Which biaxial strain in the (001) plane gives CdF2 (fluorite) the wanted minimum direct gap

This entry looks for the biaxial strain in the (001) plane at which CdF2 (fluorite) has a minimum direct gap of 4.103 eV, within 0.006 eV. The runs use r2SCAN in VASP. The choice of setting is limited to 0, +0.8, +1.6 and +2.4 %.

First run: 4.233 eV at 0 %. The search began at the end of the range. That first value was too high. So the remaining settings all lie on one side. Next comes +0.8 %, which gives 4.194 eV. A linear estimate from the last two runs puts the target near +2.67 %. The run is made at +2.4 %, the closest available setting. The result is 4.106 eV. The search ends here, after three runs. The result is within the tolerance.

The following table collects the runs discussed above, from first to last.

| strain (%) | minimum direct gap (eV) |
|---|---|
| 0 | 4.233 |
| 0.8 | 4.194 |
| 2.4 | 4.106 |